Finding the strain along [001] under uniaxial stress that gives Zr2NbAlO8 (I-4) a target minimum direct gap

This search asks at which strain along [001] under uniaxial stress the minimum direct gap of Zr2NbAlO8 (I-4) reaches 5.520 eV, within 0.010 eV. GLLB-SC calculations in GPAW 26.7.0 answer it. All structures use geometries that r2SCAN relaxed beforehand. Runs exist only at the following settings: -3, -2, -1 and 0 %.

We start at 0 % and obtain 5.606 eV.

A value that is too high at the outermost setting leaves only one direction open. The search therefore tries -1 % next and obtains 5.527 eV.

This lies within the tolerance, so the search stops.